### Matching a wanted band gap within crystals that contain nitrogen

Among 13 crystals that contain nitrogen, find one with a band gap of 2.14 eV (tolerance 0.20 eV). Calculations: HSE06@PBE in GPAW, one candidate per run. Geometries come from an earlier relaxation with PBE. Known mean atomic mass of each candidate:

```
candidate    structure  mean atomic mass (u)
HfSi3GeSnN8         Pm                  40.4
B2PN             P-4m2                  16.7
Ga3P2N              Cc                  47.5
YAl10InN12         P-1                  26.7
YInN2           P4/nmm                  57.9
Be2InN2Cl        P-6m2                  32.7
Al2GaN3          P-3m1                  27.6
Si5GeN8             Cc                  23.2
Ga5InN6             Pm                  45.6
AlGa3In2N6          Pm                  45.8
H4NF            P6_3mc                   6.2
LaYN2             C2/m                  64.0
LiNO2             Imm2                  13.2
```

Among crystals that contain nitrogen, those with a higher mean atomic mass have mostly had a smaller band gap in earlier results. That guides which candidate to try. First candidate YAl10InN12, result 4.87 eV. Above the target. A higher mean atomic mass is tried with Ga3P2N (47.5 u), which gives 1.72 eV. By a linear estimate the target needs a mean atomic mass of about 44.7 u. I ran Ga5InN6 (45.6 u), the nearest remaining, and got 2.01 eV. This crystal fits, so the search stops.